This search looks for a density of 4.951 g/cm³, within 0.100 g/cm³, among 11 crystals of space group I-4. Each candidate is calculated in turn with PBEsol in GPAW 26.7.0. The mean atomic mass is already known for every candidate, as listed below.

```
candidate   mean atomic mass (u)
BaCaW2O8                      56
AlHgBiTe4                    135
GaInHgTe4                    128
MgAg2GeS4                     55
AlCuGeSe4                     68
NaAl2AgSe4                    63
ZnSi2GeP4                     40
BiAsO4                        58
MgCdSi2P4                     40
GaInCu2Se4                    78
CaGa2Se4                      71
```

Earlier results for crystals of space group I-4 show that a higher mean atomic mass mostly goes with a higher density. This trend guides the choice of candidates.

MgCdSi2P4 is calculated first. The result is 3.155 g/cm³. The result undershoots. A higher mean atomic mass should help, so we take GaInCu2Se4 (78 u). It returns 5.689 g/cm³. The last two results define a straight line. It meets the target at a mean atomic mass of roughly 67 u. We take AlCuGeSe4 (68 u), the nearest candidate left, and obtain 5.003 g/cm³. This lies within the tolerance, so this crystal is the one looked for.